Adjusting share of O replaced by Cl to reach a specified lattice parameter a in SiGe2SnO8 (C2/m)

The aim is to find the share of O replaced by Cl at which SiGe2SnO8 (C2/m) has a lattice parameter a of 9.612 Å, within 0.070 Å. Each run is a PBEsol calculation in VASP. The choice of setting is restricted to 0, 4.17, 6.25 and 12.5 %.

The search begins at 4.17 %, which gives 9.084 Å. This is below the target. One run does not show which way to go, so a second run is made at 6.25 %. It gives 9.414 Å. The change was in the right direction but too small. A run further on, at 12.5 %, yields 9.751 Å. Between the neighbouring settings 6.25 % and 12.5 % the result passes through 9.612 Å, yet neither is within tolerance. The nearer of the two is 12.5 %, giving 9.751 Å. The linear estimate for the target is about 9.9 %.